The question is which pressure gives Al2Cu (I4/mcm) a density of 4.48 g/cm³, with a tolerance of 0.02 g/cm³. Runs with PBEsol in VASP settle it. The setting must come from the list 0, 3, 6 and 9 GPa, as these are the only values at which a run is possible.

We start the search at 3 GPa, which gives 4.61 g/cm³. So far the value is too high. Given that pressure raises the density, the search turns to 0 GPa, where the calculation yields 4.49 g/cm³. The result is close enough to the target of 4.48 g/cm³, so no further run is needed.